Calculations with LAK in VASP 6.6.1, made one candidate at a time, are used to find which of 13 films with (010) faces reaches an ionisation energy of 6.753 eV, within 0.100 eV. Before any of these values were calculated, the structures were relaxed using r2SCAN.

The table that follows sets out the band gap for each candidate, taken from earlier calculations.

```
candidate       crystal structure    film  band gap (eV)
SiGeO4(010)                    Pc  21.2 Å           3.48
ZnBeHgTe3(010)                 Cm   8.5 Å           1.98
B4PN3(010)                     Cm   6.8 Å           1.84
HfO2(010)                  P2_1/c   5.2 Å           2.17
Ge6TeSe5(010)                  Cm   5.9 Å           1.12
GaIn2Sb3(010)                Imm2  20.3 Å           0.58
BaCSNCl(010)               P2_1/m   7.0 Å           4.42
ZrHfO4(010)                  Pmmn   7.1 Å           4.09
CdSb(010)                    Pbca  12.4 Å           0.82
RbO(010)                     Immm  11.9 Å           1.54
MgZn2O3(010)                 Imm2  19.4 Å           2.18
PbSO3(010)                 P2_1/m  10.8 Å           3.47
LiBO2(010)                 P2_1/c   6.6 Å           5.87
```

Previous results for films with (010) faces suggest a useful rule: where the band gap is larger, the ionisation energy is mostly higher too. The search makes use of this. For PbSO3(010), the first crystal calculated, the ionisation energy is 6.392 eV. The last result is too low. Going to a larger band gap means ZrHfO4(010), with 4.09 eV, and its result is 6.214 eV. The result for ZrHfO4(010) moved away from the target, against the rule of thumb, so the band gap is not all that counts. The search goes on. To bring the value up, the next choice has a larger band gap: BaCSNCl(010), at 4.42 eV, giving 5.709 eV. Contrary to the rule of thumb, BaCSNCl(010) takes us further from the target, a reminder that the band gap is not the whole story. We carry on. Since the value is below the target, a crystal with a larger band gap comes next. LiBO2(010), whose band gap is 5.87 eV, yields 6.763 eV. With that result, the search has found its crystal, after four runs.